The pressure is sought at which PbS (rock salt) has a mean nearest-neighbour distance of 2.957 Å within 0.002 Å. Each run is an r2SCAN calculation in VASP. The accessible settings are limited to 0, 1, 2 and 3 GPa.

First run: 0 GPa, with 2.987 Å.

The value so far is too high. Since pressure usually brings the atoms closer together, the next setting is 1 GPa, which gives 2.971 Å.

A linear estimate from the last two runs puts the target near 1.9 GPa. The closest setting available is 2 GPa, which gives 2.956 Å.

The target 2.957 Å is met within the tolerance, which ends the search after three runs.